We used VASP 6.6.1 with r2SCAN to work out which shear strain between [110] and [001] gave La2InNi2 (P4/mbm) a mean nearest-neighbour distance of 2.793 Å, allowing 0.001 Å either way. Only the settings 0, +1.5, +3 and +4.5 % are admissible for the calculations.

The first run, at 0 %, gave 2.799 Å. That first run, at the outermost setting, gave a value that was too high. Nothing lay past it, so we went the other way to +1.5 %, and the result was 2.796 Å. The linear estimate from the last two runs put the target at about +3.0 %, so we went to +3 %, the nearest available setting. That gave 2.793 Å. That landed within the tolerance, which ended the search.